Goal: find the pressure at which the lattice parameter a of SiO2 (Pa-3) reaches 4.4367 Å, within 0.0010 Å. Calculations with r2SCAN in the unnamed code. We can compute at 0, 1.5, 3 and 6 GPa, and at no setting in between.

First run at 0 GPa gives 4.4432 Å. As pressure usually shortens the lattice parameters, a value that is too high calls for a step toward 3 GPa. That run gives 4.4308 Å. The last two runs put the target at about 1.6 GPa on a straight line. The closest setting, 1.5 GPa, gives 4.4369 Å. This is within tolerance of the target, so the search ends.